**Screening crystals of the CsCl type by Fermi velocity: a guide for beginners**

Our question is which of 11 crystals of the CsCl type has a Fermi velocity of 12.5 ×10⁵ m/s, allowing a tolerance of 0.4 ×10⁵ m/s. We calculate the Fermi velocity with WC in Elk, one candidate after another. Before these calculations, the crystal structures had already been relaxed with a different method, PBE. We already know the mean atomic mass for all candidates, and it is listed below.

| candidate | mean atomic mass (u) |
|---|---|
| VRu | 76.0 |
| SnBi | 163.8 |
| InAg | 111.3 |
| InCu | 89.2 |
| SrTl | 146.0 |
| TiPt | 121.5 |
| ZrHf | 134.9 |
| InAu | 155.9 |
| VFe | 53.4 |
| SrCd | 100.0 |
| GaCo | 64.3 |

A helpful pattern comes from earlier results for crystals of the CsCl type: when the mean atomic mass is higher, the Fermi velocity is mostly higher too. We use this to decide where to look. For SrCd, the first candidate, the result is 5.5 ×10⁵ m/s. That falls short of the target, so we move to a higher mean atomic mass and calculate SnBi (163.8 u). The result is 12.6 ×10⁵ m/s. Since this result falls within the tolerance, we have found the crystal that matches 12.5 ×10⁵ m/s, after two runs.